Which of these 16 crystals of space group P3m1 has a longitudinal speed of sound of 3.0 km/s, within 0.2 km/s? We calculate the longitudinal speed of sound one candidate at a time, using MACE-MPA-0+D3(BJ) in MACE.

From earlier calculations, the volume per atom of every candidate is known. It is listed below.

```json
[
  {"candidate": "Cd3Hg3Se5S", "volume per atom (Å³)": 28.685},
  {"candidate": "GaIn5N6", "volume per atom (Å³)": 15.104},
  {"candidate": "AlIn2AsP2", "volume per atom (Å³)": 24.574},
  {"candidate": "Mg2ZnCdO4", "volume per atom (Å³)": 12.986},
  {"candidate": "GaAlP2", "volume per atom (Å³)": 20.348},
  {"candidate": "InAlN2", "volume per atom (Å³)": 12.868},
  {"candidate": "AlIn3Bi4", "volume per atom (Å³)": 36.290},
  {"candidate": "Ga5InAs6", "volume per atom (Å³)": 23.876},
  {"candidate": "MgZnCdS3", "volume per atom (Å³)": 22.324},
  {"candidate": "Mg3ZnSe4", "volume per atom (Å³)": 25.295},
  {"candidate": "Mg2Cd4SeS5", "volume per atom (Å³)": 24.846},
  {"candidate": "GaAlSb2", "volume per atom (Å³)": 28.815},
  {"candidate": "GaAlAs2", "volume per atom (Å³)": 22.925},
  {"candidate": "Mg3Cd3Se5S", "volume per atom (Å³)": 26.905},
  {"candidate": "CdHgTeSe", "volume per atom (Å³)": 32.334},
  {"candidate": "GaAlN2", "volume per atom (Å³)": 10.955}
]
```

Guide for the choice: among crystals of space group P3m1, a larger volume per atom has mostly come with a lower longitudinal speed of sound in earlier results.

1. Ga5InAs6 is calculated first and gives 4.6 km/s.
2. The result is above target. We move to a larger volume per atom and pick CdHgTeSe (32.334 Å³). Result: 2.9 km/s.

This is the crystal that was looked for. The search ends after two runs.